Task: find the thickness of a film with (110) faces at which the minimum direct gap of LiF (rock salt) reaches 6.333 eV, within 0.007 eV. Each trial is a PBE calculation in CP2K. The crystal structures were relaxed beforehand with PBEsol, a different method from the one used for these values. For this exercise, the available settings are limited to 4.3, 9.9, 15.6 and 21.3 Å.

The search begins at 15.6 Å, which gives 6.347 eV. This is too high, and a single run does not show which way to go, so a second run is made at 4.3 Å. It gives 5.871 eV. The target lies between the results at 4.3 Å and 15.6 Å, so the next run is at 9.9 Å, between the two. It gives 6.330 eV. This result lies within the tolerance, and the search ends here.